The aim was to find, among 12 crystals of three elements, a crystal whose minimum direct gap equals 5.1 eV to within 0.2 eV. Each candidate was calculated in turn using optB86b-vdW in VASP 6.6.1. The geometries were taken from earlier relaxations performed with PBEsol.

The mean atomic mass of every candidate is known in advance and is given in the following table.

| candidate | structure | mean atomic mass (u) |
|---|---|---|
| ScInN2 | I4_1/amd | 46.95 |
| ZrSiO4 | I4_1/a | 30.55 |
| YVO4 | I4_1/amd | 33.97 |
| BeWO4 | F-43m | 42.81 |
| ZrHfO4 | Pmmn | 55.62 |
| ZnGeO2 | P3m1 | 42.50 |
| KHF2 | I4/mcm | 19.53 |
| KAuO2 | Cmcm | 67.02 |
| Ru2SiGe | P2_1 | 75.71 |
| BaCaS2 | R-3m | 60.38 |
| LaNbO4 | P-4m2 | 49.30 |
| NaAlO2 | R-3m | 20.49 |

In previous work on crystals of three elements, crystals with a higher mean atomic mass were found for the most part to have a smaller minimum direct gap. This observation informed the order in which candidates were examined.

The initial candidate was ScInN2, whose minimum direct gap came out at 1.8 eV.

With the result below the target, the search moved to KHF2, whose mean atomic mass is lower at 19.53 u, and obtained 7.3 eV.

Fitting a straight line to the last two results suggests a mean atomic mass of roughly 30.50 u. ZrSiO4, at 30.55 u, is the closest of the candidates left and gave 4.4 eV.

To raise the value, a candidate with a lower mean atomic mass was selected. NaAlO2, with 20.49 u, gave 5.1 eV.

As the value lies within the tolerance, this is the crystal sought, found after four runs.